**The minimum direct gap of Ge2Sb2Te5 (P-3m1) as we varied the biaxial strain in the (0001) plane**

We used VASP with rev-vdW-DF2 to work out which biaxial strain in the (0001) plane gave Ge2Sb2Te5 (P-3m1) a minimum direct gap of 0.271 eV, allowing 0.005 eV either way. Only the settings -1.5, 0, +1.5 and +3 % are admissible for the calculations.

To begin with we ran at +3 %, and the result was 0.217 eV. That first run, at the outermost setting, gave a value that was too low. Nothing lay past it, so we went the other way to 0 %, and the result was 0.308 eV.

Going by a straight line through the two latest results, the target sat at roughly +1.2 %. The closest setting on offer was +1.5 %, which came out at 0.274 eV. That was within the tolerance, so we stopped there.